The question now is at which biaxial strain in the (11-20) plane the density of GaInN2 (P3m1) reaches 6.57 g/cm³, to within 0.02 g/cm³. I answer it with PET-OMAD-S calculations in UPET 0.3.1. Keep in mind that the only settings I am able to compute are -3, -1.5, 0, +1.5 and +3 %.

My first calculation is at -3 %. It gives 6.79 g/cm³. I have a value that is too high. Because stretching a crystal usually lowers its density, the next setting to try is -1.5 %, and it yields 6.68 g/cm³. Drawing a straight line through the last two results, I expect the target near 0.0 %. I take the closest available setting, 0 %, and get 6.57 g/cm³. That is within the tolerance, so I stop here.